For SnPbI4 (R-3m), the biaxial strain in the (0001) plane is sought at which the volume per atom equals 42.313 Å³ within 0.030 Å³. The search uses rev-vdW-DF2 as implemented in VASP. It should be borne in mind that the workflow permits runs at 0, +0.5, +1 and +1.5 % alone.

At 0 %, the starting point, the result is 41.650 Å³.

The value so far is too low. Since stretching a crystal usually gives it more volume, the next setting lies on the side this indicates, and +1 % gives 42.098 Å³.

The last two points, joined by a straight line, meet the target at around +1.48 %. Taking the nearest available setting, +1.5 %, the result is 42.308 Å³.

That lies within tolerance of the target of 42.313 Å³, and the search stops after three runs.